**Matching a required elastic constant C33 within a set of crystals of space group R3m**

Among 11 crystals of space group R3m, a crystal with an elastic constant C33 of 123.7 GPa (tolerance 10.0 GPa) was sought. Each candidate was calculated in turn with PET-OMat-S in UPET.

Values of volume per atom for all candidates, taken from previous calculations, were as follows.

| candidate | volume per atom (Å³) |
|---|---|
| Ga5Bi2Sb3 | 31.52 |
| Zn7Te5Se2 | 27.86 |
| AlB3As2N2 | 11.20 |
| CuBS2 | 14.76 |
| ScIn3Pt2 | 22.50 |
| AgAu4PdSn2 | 19.11 |
| Zr3HfCN3 | 12.27 |
| HfTiN2 | 13.48 |
| Al3B2P5 | 17.15 |
| GaInBiAs | 31.55 |
| Al2Ni2Cu3 | 12.36 |

For crystals of space group R3m, earlier results indicated that the elastic constant C33 was mostly lower where the volume per atom was larger. The search made use of this.

The first candidate was GaInBiAs, with an elastic constant C33 of 83.4 GPa. With the result too low, the search moved to a smaller volume per atom: Zn7Te5Se2 (27.86 Å³), which gave 87.6 GPa. The value was below the target. AgAu4PdSn2 followed, with a smaller volume per atom of 19.11 Å³, and yielded 122.4 GPa. The requirement was met, and no further crystals were examined.